# Crystals of space group R3 that contain silicon: selection by formation energy

Goal: a formation energy of −0.45 eV/atom, within 0.02 eV/atom, among 12 crystals of space group R3 that contain silicon. Method PBEsol, program VASP 6.6.1, one crystal per run. Earlier calculations give the following volume per atom for the candidates.

| candidate | volume per atom (Å³) |
|---|---|
| Fe3RuSi4 | 11.3 |
| CoNi3Si4 | 10.9 |
| Si3Sn3N8 | 12.1 |
| Si5Ge7 | 21.5 |
| Co3RuSi4 | 11.2 |
| Co3Si4Ge | 12.0 |
| Al2SiSnO6 | 9.9 |
| Ru4SiGe3 | 13.8 |
| Co8Si7Ge | 10.7 |
| Cr3MoSi4 | 12.4 |
| NiPt3Si4 | 13.9 |
| V3NiSi4 | 12.5 |

Guide for the search: in earlier results for crystals of space group R3 that contain silicon, formation energy mostly rises with volume per atom, a larger volume per atom going with a higher formation energy. Run 1, Si5Ge7: formation energy 0.02 eV/atom. Too high, so the search moves to a smaller volume per atom. NiPt3Si4, with 13.9 Å³, gives −0.46 eV/atom. This crystal fits. No further candidates checked.